## Share of Ti replaced by Zr as a means of setting the lattice parameter c of Hf4Ti3IrSi8 (Pm)

The aim is to find the share of Ti replaced by Zr that brings the lattice parameter c of Hf4Ti3IrSi8 (Pm) to 10.2253 Å with a tolerance of 0.0100 Å. Calculations are carried out at the PET-OMat-S level in UPET. Runs are available exclusively at 0, 33.3, 66.7 and 100 %, and no intermediate settings were examined.

An initial run at 0 % yields 10.2062 Å. With the extreme setting yielding an insufficient value in the first run, the remaining candidates all lie on a single side. The subsequent calculation at 66.7 % returns 10.3247 Å.

As the target is enclosed by the runs at 0 % and 66.7 %, we proceed to 33.3 %, between them, and obtain 10.2545 Å. The target of 10.2253 Å is bracketed by the neighbouring settings 0 % and 33.3 %, but both results lie outside the tolerance. The best available setting is 0 %, which gives 10.2062 Å, and a straight-line interpolation puts the target at approximately 13 %.